### Adjusting pressure to reach a set lattice parameter c for Rb2TaNbO6 (Pmm2)

This report covers a search for the pressure that gives Rb2TaNbO6 (Pmm2) a lattice parameter c of 5.527 Å within 0.010 Å, based on PBEsol calculations in GPAW. Only 0, 5, 10 and 20 GPa are available as settings for the runs.

Starting at 0 GPa, the result is 5.768 Å. Status: the value is too high. It is known that pressure usually shortens the lattice parameters. Setting 10 GPa lies on the side this indicates, and its result is 5.615 Å. By a linear estimate the target lies at about 15.8 GPa. The nearest setting, 20 GPa, is run next and gives 5.533 Å. That meets the target of 5.527 Å within the set tolerance, so no further runs are needed.